# Adjustment of share of F replaced by H to reach a prescribed bulk modulus for NaF (rock salt)

The share of F replaced by H at which the bulk modulus of NaF (rock salt) reaches 22.5 GPa within 1.0 GPa is sought. It is determined by PET-OMAD-S calculations with UPET. Results can be obtained at 0, 25, 50, 75 and 100 % and at no intermediate or additional settings.

Starting at 0 %, the result is 46.0 GPa. The opening run at the outermost setting gave too high a value. The search was accordingly continued on the only side left, with 50 %, for which 29.9 GPa was obtained. A straight line through the last two runs reaches the target at about 73 %. The nearest available setting is 75 %, which gives 28.8 GPa. Since the target has not yet been reached in this direction, 100 % is taken next, with the result 22.3 GPa. Since the target is reached within the tolerance, the search is complete. From interpolation between the runs, about 99.2 % would give exactly 22.5 GPa.